The question is at which share of Pt replaced by Ni the volume per atom of PdPtSi (Amm2) reaches 13.74 Å³, within 0.08 Å³. I answer it with PBE calculations in CP2K. Keep in mind that the setup allows 0, 33.3, 66.7 and 100 % and nothing else.

I start at 100 % and get 13.10 Å³. A value below the target came from the very first run, which used an extreme setting. Only the settings on the opposite side are left, and 33.3 % is tried next, giving 14.12 Å³.

Drawing a straight line through the last two results, I expect the target near 58 %. I run the nearest available setting, 66.7 %, and get 13.76 Å³. This lies within the tolerance, so I stop the search.